Using Quantum ESPRESSO 7.5 with PBEsol, we determined which share of Zn replaced by Cd brings the lattice parameter a of MgZnO2 (Pm) to 5.57 Å, allowing a deviation of 0.01 Å. Runs are available at 0, 33.3, 66.7 and 100 % and at no other settings.

A calculation at 100 % gives a value of 5.88 Å. Since the first run was made at an extreme setting and the value obtained was too high, the remaining settings all lie on one side. Of these, 66.7 % is the next, and it gives 5.80 Å. The previous step fell short of the target while moving the right way. The next setting, 0 %, gives 5.58 Å. This meets the target within the tolerance, and the search is therefore complete.

For completeness, the calculations are collected in the following table in chronological order.

| share replaced (%) | a (Å) |
|---|---|
| 100 | 5.88 |
| 66.7 | 5.80 |
| 0 | 5.58 |